### Determination of the pressure yielding a specified minimum direct gap for CdTe (wurtzite)

Calculations with PBEsol in GPAW 26.7.0 were used to find the pressure at which CdTe (wurtzite) attains a minimum direct gap of 0.769 eV, within 0.006 eV. Runs are restricted to the settings 0, 0.5, 1, 1.5 and 2 GPa.

The search was begun at 0 GPa, where 0.670 eV was obtained. Since the first run, at the outermost setting, gave too low a value, only one direction was left open. Accordingly, 0.5 GPa was examined next, and 0.705 eV was obtained.

A straight line through the last two runs reaches the target at about 1.41 GPa. The nearest available setting, 1.5 GPa, gave 0.769 eV. The target of 0.769 eV was thus met within the tolerance, and no further runs were made.